For Ni3Cu (Cu3Au type), the pressure is varied until the minimum optical phonon frequency is 214 cm⁻¹ within 1 cm⁻¹. Each run is a PBEsol calculation in VASP 6.6.1. Runs are possible only at 0, 2, 4, 6 and 8 GPa.

A first calculation at 0 GPa yields 206 cm⁻¹. Since the first run was at the end of the range and already came out too low, the search can move in one direction only. 2 GPa gives 210 cm⁻¹.

A linear estimate from the last two runs points to about 4.0 GPa. The closest available setting, 4 GPa, gives 214 cm⁻¹. Target reached within the tolerance after three runs, so no further runs are needed.